To find the biaxial strain in the (001) plane that gives Zr4Cr2C3N3 (P4mm) a density of 6.37 g/cm³ (within 0.02 g/cm³), I ran UPET with PET-OMat-S at several settings. We can only run it at -2, -1, 0, +1 and +2 %.

I started at 0 %. That gave 6.50 g/cm³. The value is too high. From physics, stretching a crystal usually lowers its density. So the next run uses +1 %. The result is 6.41 g/cm³. The value moved the right way but didn't get there. So I pushed on to +2 %, which gave 6.31 g/cm³. Neither +1 % nor +2 % is within the tolerance, though 6.37 g/cm³ lies between their results. They are neighbours, so nothing is left to try. The nearer one is +1 %, at 6.41 g/cm³. A linear estimate gives about +1.4 %.

Here are all the runs, in the order I made them.

| strain (%) | density (g/cm³) |
|---|---|
| 0 | 6.50 |
| 1 | 6.41 |
| 2 | 6.31 |